The aim is to find the biaxial strain in the (100) plane at which the maximum zone-centre phonon frequency without LO shift of SiGe3 (P-4m2) reaches 422 cm⁻¹, within 1 cm⁻¹. Calculations with LDA in CP2K 2026.2 are used. Only the settings -3, -2, -1 and 0 % are accessible to the calculations.

Starting at −2 %, the result is 417 cm⁻¹. This lies below the target. To find the direction, a second run is made at −1 %, which gives 410 cm⁻¹. A linear estimate from the last two runs gives about −2.7 %. The closest setting available is −3 %, which yields 422 cm⁻¹. With the target of 422 cm⁻¹ met within tolerance, no further run is needed. The search took three runs.